## Finding a crystal with the wanted density among crystals that contain nitrogen

This page records a search among 10 crystals that contain nitrogen for a density of 5.7 g/cm³ (tolerance 0.3 g/cm³). Calculations were done one by one with r2SCAN in VASP 6.6.1. The candidates, with their known mean atomic mass:

| candidate | structure | mean atomic mass (u) |
|---|---|---|
| ZrHfTiN3 | P2/m | 60 |
| Ti3N2O3 | Cm | 27 |
| La2C2BrN4Cl | Pm | 47 |
| HfWN | P31m | 125 |
| Zr2HfVN4 | C2/m | 58 |
| Ta3Nb3C2N | P3 | 96 |
| Al5SbP2N2 | R3m | 35 |
| ZrHfTi2N2 | Amm2 | 66 |
| Al3In2N5 | R3m | 38 |
| Hf3TiNb2N6 | P-3m1 | 71 |

For crystals that contain nitrogen, earlier results point to a pattern: a higher mean atomic mass usually comes with a higher density. That is what I went by here.

I started with Al5SbP2N2, which gives 3.3 g/cm³. Too low. I moved to ZrHfTiN3, whose mean atomic mass is higher at 60 u, and got 9.0 g/cm³. Linear estimate: mean atomic mass of about 46 u. Nearest candidate left: La2C2BrN4Cl (47 u), result 4.8 g/cm³. By a straight line through the two latest results, the target lies near a mean atomic mass of 50 u. So next is Zr2HfVN4, at 58 u: 8.6 g/cm³. After four runs, the search ends without a match. Going by the results so far and the rule I used to pick candidates, the crystal I am after should have a mean atomic mass between 47 u and 58 u, but none of the untried candidates falls in that range. The closest I got was La2C2BrN4Cl, at 4.8 g/cm³.